The task is to find the share of Sn replaced by In that brings the lattice parameter a of SiSn2Pb (Pmm2) to 4.255 Å, within 0.010 Å. Each run is a calculation with PBE in VASP 6.6.1. Runs are possible only at the settings 0, 6.25, 12.5 and 25 %.

A first calculation at 6.25 % yields 4.482 Å. We are above the target. To find the direction, we make a second run at 0 %. It yields 4.519 Å. Going that way made things worse. So we go the other way, to 12.5 %, and obtain 4.403 Å. From the last two points, a straight line predicts the target at roughly 28.4 %. We choose 25 %, which is closest. The result is 4.258 Å. The tolerance is met. The search took four runs.